At which biaxial strain in the (001) plane does the density of Ce2CdPt2Pb (Cm) reach 10.861 g/cm³, within 0.030 g/cm³? We answer this with MACE-MPA-0 calculations in MACE. Only the settings 0, +1.5, +3 and +4.5 % can be computed, and the search is restricted to them.

At 0 %, the first result is 11.076 g/cm³. So far the result is too high. It is known that stretching a crystal usually lowers its density. This points to +1.5 % as the next setting, which yields 10.878 g/cm³. With this, the target is met and the search is complete.